Selecting among crystals of three elements by Debye temperature

Calculations with PET-OMat-S in UPET 0.3.1 are run on one candidate at a time to find which of 12 crystals of three elements has a Debye temperature of 502.1 K, within 20.0 K. Earlier calculations give the mean nearest-neighbour distance of each candidate, and these values are listed in the following table.

```
candidate          mean nearest-neighbour distance (Å)
Al5As2N3 (I-4m2)                                2.0568
Ru4SiPb3 (R3)                                   2.5262
Al2CoCu (Cmme)                                  2.5100
GaMo2C (R3m)                                    2.2799
RbGa6Au4 (P-6m2)                                2.7834
NbPtSi2 (P4/mmm)                                2.6806
Y2ScN3 (Immm)                                   2.3550
Zr7HfN8 (P2/m)                                  2.2811
MnCuTe2 (P-3m1)                                 2.8029
TaAl3Ni2 (P4/mmm)                               2.5544
MoTeS (F-43m)                                   2.5314
CaBe3O4 (I-42m)                                 1.7527
```

Since earlier results for crystals of three elements show that those with a larger mean nearest-neighbour distance mostly have a lower Debye temperature, the mean nearest-neighbour distance served as a guide in choosing the next candidate.

Calculating RbGa6Au4 first yields a Debye temperature of 187.4 K.

The result is too low. A crystal with a smaller mean nearest-neighbour distance is chosen next, namely GaMo2C, with 2.2799 Å, and the calculation gives 461.9 K.

That result is too low, so the next candidate is a crystal with a smaller mean nearest-neighbour distance: Al5As2N3, whose mean nearest-neighbour distance is 2.0568 Å. It gives 498.7 K.

This crystal is the one that was looked for, and the search stopped here.